Setting the strain along [010] under uniaxial stress to get the target transverse strain for Al2InAs3 (C222)

The question was what strain along [010] under uniaxial stress brings the transverse strain of Al2InAs3 (C222) to -0.553 %, give or take 0.060 %. I searched for the answer with PBEsol in GPAW 26.7.0. Runs are possible only at -1.6, -0.8, +0.8 and +1.6 %.

My first run, at -1.6 %, gave 0.563 %. The last result was too high, and since a crystal that is stretched in one direction usually shrinks across it, -0.8 % was the sensible next setting. That run gave 0.279 %. A linear estimate from the two latest runs gives about +1.54 %. The nearest available setting is +1.6 %, and there the result was -0.540 %. That falls within the tolerance, so I did not need further runs. It took three runs in all.